# Biaxial strain in the (001) plane that gives MgZn2O3 (Cm) the wanted density

The goal is a density of 4.60 g/cm³ for MgZn2O3 (Cm), within 0.01 g/cm³. The setting varied is the biaxial strain in the (001) plane. Calculations use PET-OMat-S in UPET. The available settings are limited to -2, -1, 0, +1 and +2 %.

The first run is at 0 %. It gives 4.55 g/cm³. The value so far is too low. Since stretching a crystal usually lowers its density, the next setting is taken from the side this points to. That setting is -1 %. It gives 4.60 g/cm³. The target of 4.60 g/cm³ is reached within the tolerance. The search stops after two runs.